**Share of Hf replaced by Zr required for a target density of HfS2 (CdI2 type)**

At which share of Hf replaced by Zr does the density of HfS2 (CdI2 type) reach 4.1 g/cm³, within 0.2 g/cm³? Calculations with rev-vdW-DF2 in VASP 6.6.1 answer this. The choice of setting is restricted to 0, 33.3, 66.7 and 100 %.

A first run at 33.3 % yields 5.3 g/cm³. Too high, with no direction known from one run. A second run at 66.7 % gives 4.6 g/cm³. A straight line through the last two runs reaches the target at about 91 %. The nearest available setting, 100 %, gives 3.8 g/cm³. Between the neighbouring settings 66.7 % and 100 %, the results pass the target 4.1 g/cm³ without either coming within the tolerance. Setting 100 % comes closest, with 3.8 g/cm³. By linear interpolation the target would be reached at about 88 %.